## How the strain along [0001] under uniaxial stress can be chosen to give Hf2Ti2C3N (R-3m) a set volume per atom

We now ask at which strain along [0001] under uniaxial stress the volume per atom of Hf2Ti2C3N (R-3m) reaches 11.428 Å³, to within 0.020 Å³, and we answer this with calculations using PBE in VASP. The calculations, however, can be carried out only at -3, -1.5, 0, +1.5 and +3 %, so any answer has to come from among these settings.

We begin at 0 %, where the calculation yields 11.219 Å³.

We know that stretching a crystal usually gives it more volume. With the current value too low, this points us toward +3 %, and the run there gives 11.433 Å³. That falls within the tolerance, so no further runs are needed, and the search is complete after two runs.